Finding the share of As replaced by Sb that gives SnAs (rock salt) a chosen lattice parameter a

The lattice parameter a of SnAs (rock salt) is to be brought to 5.792 Å, within 0.005 Å, by varying the share of As replaced by Sb. Each run is an r2SCAN calculation in the unnamed plane-wave code. Only the settings 0, 3.7, 6.25 and 12.5 % are available for runs.

Starting at 0 %, the result is 5.750 Å. An extreme setting was tried first, and its value is too low. The search therefore moves to the remaining side, starting with 6.25 %, which yields 5.779 Å. Right direction, too short a step. Going further, to 12.5 %, gives 5.803 Å. The target 5.792 Å lies between the results of the neighbouring settings 6.25 % and 12.5 %, yet both miss the tolerance. Closest: 12.5 %, giving 5.803 Å. Linear interpolation puts the target at about 9.6 %.